The task: find the biaxial strain in the (100) plane that gives Fe3Co2Ni (P4/mmm) a volume per atom of 11.414 Å³, within 0.005 Å³. We calculate with EAM in LAMMPS 22 Jul 2025. Only a fixed set of settings is available: -1, -0.5, 0, +0.5 and +1 %.

We start at 0 %. The result is 11.425 Å³.

Physics points the way here: stretching a crystal usually gives it more volume. With the value too high, we pick -0.5 %. The result is 11.399 Å³. The search ends without a match. Results for -0.5 % and 0 % bracket the target of 11.414 Å³, but both miss the tolerance. We report 0 % as the closest, at 11.425 Å³. Linear interpolation puts the target near -0.21 %.